Which of 12 gallium vacancies has a defect formation energy of 6.8 eV, within 0.3 eV? This was determined by calculating the defect formation energy of one candidate at a time in MACE with MACE-MPA-0. The following table lists the previously calculated outward shift of the neighbours of each candidate.

| candidate | crystal structure | defect | mean outward shift of neighbours (Å) |
|---|---|---|---|
| Ga2CdO4 | spinel | Ga vacancy, cell of 27 atoms | 0.26 |
| Al2Ga2SnO8 | C2/m | Ga vacancy, cell of 38 atoms | 0.14 |
| AlGa2N3 | P3m1 | Ga vacancy (site 4 of 4), cell of 47 atoms | 0.14 |
| GaInSe2 | – | Ga vacancy, sheet, cell of 31 atoms | -0.60 |
| GaAl3N4 | C222 | Ga vacancy, −2.4% biaxial strain in the (110) plane, cell of 31 atoms | 0.13 |
| Ga4SbAs3 | P-43m | Ga vacancy, cell of 31 atoms | -0.30 |
| GaCuSe2 | I-42d | Ga vacancy, cell of 31 atoms | -0.14 |
| GaInCuO4 | R3m | Ga vacancy, cell of 27 atoms | 0.20 |
| GaIn3Sb3P | Pmm2 | Ga vacancy, cell of 31 atoms | -0.26 |
| GaAlP2 | P3m1 | Ga vacancy (site 2 of 2), cell of 31 atoms | -0.15 |
| Ga3InAs2P2 | Pmm2 | Ga vacancy (next to 2 As and 2 P), +1% biaxial strain in the (001) plane, cell of 31 atoms | -0.18 |
| AlGa4InSb6 | P3m1 | Ga vacancy (site 1 of 4), cell of 35 atoms | -0.25 |

Among gallium vacancies, outward shift of the neighbours and defect formation energy mostly rise together according to earlier results. This trend was used to pick the next candidate.

1. A first calculation for the Ga vacancy in GaCuSe2 yields 2.2 eV.
2. As the result is below the target, the Ga vacancy in Ga2CdO4 was chosen next for its larger outward shift of the neighbours (0.26 Å). This gives 8.7 eV.
3. Too high a value is obtained, so the search moves to a smaller outward shift of the neighbours. The Ga vacancy in GaAl3N4, at 0.13 Å, gives 7.0 eV.

With the target of 6.8 eV matched within tolerance, the search ends at this crystal after three runs.